We search 15 crystals that contain silicon for a band gap of 4.829 eV, within 0.200 eV, with one GFN1-xTB calculation in tblite per candidate. Prior to these calculations, the structures were relaxed with PBE.

The mean atomic mass of each candidate is already known:

```
candidate          mean atomic mass (u)
Si3N4 (I-43d)                        20
TaSi7C8 (R3m)                        30
Si5Ge2SnC4 (P3m1)                    38
Si7Ge3C4 (R3m)                       33
Si7Ge2Sn (R3m)                       46
Si13Ge3 (Pm)                         36
HfSi6C7 (R3m)                        31
Si5GeN8 (I-4)                        23
Si6PbC7 (R3m)                        33
Si3Ge5 (Cm)                          56
HfSi4C5 (R3m)                        35
Si7Ge9 (P3m1)                        53
ZrSi4C5 (R3m)                        26
Si5SnC6 (P3m1)                       28
Si13Ge (R3m)                         31
```

For crystals that contain silicon, earlier results indicate that the band gap is mostly smaller where the mean atomic mass is higher. This guides the choice.

The search begins with Si7Ge3C4, with a band gap of 0.000 eV. Too low. The next candidate has a lower mean atomic mass: Si5GeN8, at 23 u, gives 4.699 eV. This result is within tolerance of the target, so this is the crystal sought.